### Worked exercise: searching crystals that contain indium for a given band gap

Exercise: search 13 crystals that contain indium for a band gap of 0.744 eV. The tolerance is 0.040 eV. We calculate one candidate at a time with PBE+D3(BJ) in GPAW.

The table lists the mean nearest-neighbour distance of each candidate. These values come from earlier calculations.

| candidate | structure | mean nearest-neighbour distance (Å) |
|---|---|---|
| In4Te3S3 | P2/m | 2.68 |
| Ba2InAuCl8 | P4mm | 2.72 |
| InTe | P6_3/mmc | 2.81 |
| Cs2InAgBr2Cl4 | I4/mmm | 2.84 |
| In8CuAg3 | C222 | 2.84 |
| In2BrClO2 | Pmm2 | 2.30 |
| Al3InSb2As2 | P-4m2 | 2.57 |
| In3SbP2 | I-4m2 | 2.61 |
| InBi | NiAs type | 3.13 |
| LiInS2 | P3m1 | 2.40 |
| GaInSe3 | R3m | 2.52 |
| InAuSe2 | P3m1 | 2.59 |
| In2Se3 | Pnma | 2.61 |

Earlier results for crystals that contain indium show a trend. Those with a larger mean nearest-neighbour distance mostly have a smaller band gap. We use this to guide the choice. A first calculation for InAuSe2 yields a band gap of 0.000 eV. Too low. Next comes In2BrClO2, with a smaller mean nearest-neighbour distance of 2.30 Å. It yields 2.120 eV. A straight line through the last two results puts the target at a mean nearest-neighbour distance of about 2.49 Å. Of the remaining crystals, GaInSe3 comes nearest, with 2.52 Å. It gives 0.332 eV. From the last two points, a straight line predicts a mean nearest-neighbour distance of roughly 2.47 Å. The nearest remaining crystal is LiInS2, with 2.40 Å. It yields 0.721 eV. That is close enough to 0.744 eV. This crystal is our answer.